# Finding the share of Ru replaced by Ag that gives TiAlRu2 (P4/mmm) a chosen lattice parameter a

At which share of Ru replaced by Ag does the lattice parameter a of TiAlRu2 (P4/mmm) reach 3.0780 Å, within 0.0020 Å? We answer this with calculations using MACE-MPA-0 in MACE. Settings in between cannot be run. The allowed settings are 0, 6.25, 12.5 and 25 %.

At 0 %, the first run gives 3.0557 Å. The first run used the setting at one end of the range, and its result was too low. Only settings on one side of it are left. The next run uses 6.25 %. It gives 3.0644 Å. The last two runs give a linear estimate of about 16.0 %. The nearest available setting is 12.5 %. There we get 3.0777 Å. The result agrees with 3.0780 Å within the tolerance. The search ends after three runs.